Which share of As replaced by P brings the density of B2SbAs (P-4m2) to 5.396 g/cm³ within 0.040 g/cm³? Runs with PBEsol in Quantum ESPRESSO answer this. Calculations exist for 0, 25, 50, 75 and 100 % and for no other settings.

At 100 %, the first run gives 5.011 g/cm³. After a first run at the end of the range that came out too low, only one direction is left. 50 % gives 5.415 g/cm³. The value is close enough. The search ends after two runs. An interpolation between runs puts exactly 5.396 g/cm³ at about 52.4 %.